### Which of the point defects in crystals that contain cobalt has the wanted defect formation energy

Which of 16 point defects in crystals that contain cobalt has a defect formation energy of 3.612 eV, within 0.200 eV? To find out, I calculated the defect formation energy with LDA in the unnamed plane-wave code for one candidate after another.

For reference, this table shows the outward shift of the neighbours of each candidate from earlier calculations.

| candidate | crystal structure | defect | mean outward shift of neighbours (Å) |
|---|---|---|---|
| Sc4Co7Ge6 | Im-3m | Ge vacancy, cell of 33 atoms | 0.021 |
| Fe3CoB2 | Fmm2 | B vacancy, +1.6% biaxial strain in the (010) plane, cell of 23 atoms | -0.013 |
| Co4NiSi10 | R-3m | Ni-on-Si antisite (site 1 of 5), cell of 45 atoms | -0.010 |
| CoPdTe4 | P2/m | Co vacancy, cell of 23 atoms | 0.151 |
| FeCoNi | Imm2 | Fe vacancy, cell of 26 atoms | -0.019 |
| CoPd2RuSi8 | P2/m | Si vacancy (next to 2 Co, 1 Pd, 1 Ru and 6 Si), cell of 23 atoms | -0.008 |
| Co | fcc | Co vacancy, cell of 26 atoms | -0.006 |
| CoNi3Si8 | P4/mmm | Co vacancy, cell of 47 atoms | -0.076 |
| CoO | R-3m | Co vacancy, cell of 27 atoms | 0.131 |
| Ti4Co7Ge6 | Im-3m | Ti-on-Co antisite (6-fold site), cell of 34 atoms | 0.075 |
| MnCoNi3Pt3 | P-4m2 | Pt-on-Ni antisite (next to 2 Co, 2 Mn, 2 Ni and 6 Pt), cell of 32 atoms | 0.041 |
| Fe3CoNiPt | P3m1 | Co-on-Fe antisite (next to 3 Co, 6 Fe, 3 Ni and 2 Pt), cell of 36 atoms | -0.002 |
| Co2P | I4/mmm | P vacancy, +1.5% biaxial strain in the (001) plane, cell of 23 atoms | -0.049 |
| KCoO2 | P4/nmm | Co vacancy, cell of 31 atoms | 0.550 |
| LaCo2Ge | R-3m | La vacancy, cell of 31 atoms | -0.226 |
| FeCoNi2B4 | Pm | Ni-on-B antisite (site 3 of 4), cell of 32 atoms | 0.027 |

I chose candidates using a trend from earlier results for point defects in crystals that contain cobalt. Within this group, a larger outward shift of the neighbours is mostly accompanied by a lower defect formation energy.

First I calculated the B vacancy in Fe3CoB2 and got 1.864 eV.

The value lies below the target, so I went on to the La vacancy in LaCo2Ge, whose outward shift of the neighbours is smaller (-0.226 Å). It gave 4.146 eV.

The result was above the target, so the next run was the Co vacancy in CoNi3Si8, with its larger outward shift of the neighbours of -0.076 Å. It gave 3.626 eV.

That is the crystal I was looking for: the Co vacancy in CoNi3Si8, with 3.626 eV, found in three runs.